## Solution: choosing the biaxial strain in the (010) plane that gives Mg2Zn3O5 (Imm2) its wanted strain normal to the plane

The task is to find the biaxial strain in the (010) plane at which Mg2Zn3O5 (Imm2) has a strain normal to the plane of 1.09 %, within 0.10 %. The runs use rigid-ion Morse in LAMMPS. At settings other than -1, -0.5, +0.5 and +1 %, no runs are possible.

A first calculation at +1 % yields -0.97 %. Here the value is too low. It is known that a crystal that is stretched in a plane usually gets thinner across it, so -0.5 % is chosen next. The run gives 0.51 %. The straight line through the last two points meets the target near -1.09 %. Next, then, is -1 %, with 1.05 %. This is within the tolerance, so the search ends here.